The question here is which biaxial strain in the (11-20) plane gives MoSe2 (P6_3/mmc) a band gap of 1.02 eV, within 0.01 eV, and we settled it with MVS calculations in VASP. The geometries used here come from earlier relaxations with HSE06+D3. Calculations are available only at 0, +0.8, +1.6 and +2.4 %, so the answer is limited to these settings.

A first calculation at +0.8 % yields 1.05 eV. Since the value is too high and one run cannot tell which way to go, we checked +1.6 % as well and found 1.08 eV.

From a straight line through the two latest points, the target should lie at about 0.00 %. The closest setting, 0 %, gives 1.02 eV. This lies within the tolerance around the target of 1.02 eV, so the search ends after three runs.